Which of the crystals of three elements reaches a given band gap

We calculate the band gap of 12 crystals of three elements one by one with HSE06@PBE in GPAW until one reaches 2.391 eV within 0.200 eV. We use crystal structures that were relaxed beforehand with PBEsol. The table below lists the known mean atomic mass of every candidate.

```
candidate         structure  mean atomic mass (u)
LiSrH3     cubic perovskite                    20
Na3ClF2                Immm                    24
ZrHf3O8                 P-1                    63
Al4GaAs5                I-4                    55
RuSO                 Pmn2_1                    50
Tl3I2Br              P4/mmm                   158
TaBO4              I4_1/amd                    43
CdZnS2                  R3m                    60
ZrHf3Se8               Pmm2                   105
Ba2In2O5               Ima2                    65
Al2InF9               P-3m1                    28
KSbS2                  C2/c                    56
```

Earlier results for crystals of three elements show that those with a higher mean atomic mass mostly have a smaller band gap. This guides the choice of candidates.

1. Our first calculation, for Tl3I2Br, gives a band gap of 1.952 eV.
2. To bring the result up, we take a crystal with a lower mean atomic mass, namely ZrHf3Se8 at 105 u. Its result is 1.003 eV.
3. The result for ZrHf3Se8 goes against the rule of thumb and away from the target, showing that the mean atomic mass does not settle the question alone. We continue with ZrHf3O8, whose mean atomic mass is lower at 63 u, because the last result is too low. This yields 5.769 eV.
4. The result is too high. A higher mean atomic mass points to Ba2In2O5, with 65 u, and the calculation gives 2.252 eV.

With this value within the tolerance, the search has found its crystal after four runs.